The target was a mean nearest-neighbour distance of 2.605 Å for ZnCdTeSe (P3m1), with a tolerance of 0.001 Å, and the setting to find was the biaxial strain in the (0001) plane. All runs used Stillinger-Weber in LAMMPS 22 Jul 2025. Runs were possible at -1, -0.5, 0, +0.5 and +1 % and at no other settings.

Starting at 0 %, I got 2.597 Å. With the result too low, I used the fact that stretching a crystal usually moves its atoms apart to pick the side of the next step. +0.5 % gave 2.601 Å. From a linear estimate based on the last two runs, the target lay at about +1.00 %. I used +1 %, the nearest setting available, and got 2.605 Å. With that run inside the tolerance, the search was complete after three runs.